Target: a volume per atom of 15.661 Å³, within 0.900 Å³, from a pool of 10 crystals that contain thallium. Each run covers one candidate, using PBEsol in VASP 6.6.1. Each candidate's mean atomic mass is known beforehand and given below.

```
candidate	structure	mean atomic mass (u)
ScTlCu2O4	P-6m2	55.05
Tl2CO3	P6_3/mcm	78.13
Mg2AlTlI8	Cmmm	107.93
TlPbI2Br	P4/mmm	149.06
YTlTe2	R-3m	137.12
GaTlP2	R3m	84.01
AlGa3TlN5	R3m	51.06
RbTlAu2O4	Amm2	93.47
GaIn2TlTe6	P-6m2	126.93
AlTlAsP	Cc	84.31
```

Earlier results for crystals that contain thallium show that those with a higher mean atomic mass mostly have a larger volume per atom. This guides the choice of candidates.

First up is GaTlP2: 23.419 Å³.

With the result too high, we turn to ScTlCu2O4, which has a lower mean atomic mass (55.05 u). Result: 13.808 Å³.

With the result too low, we turn to Tl2CO3, which has a higher mean atomic mass (78.13 u). Result: 16.259 Å³.

That matches the target of 15.661 Å³, and the search among crystals stops here.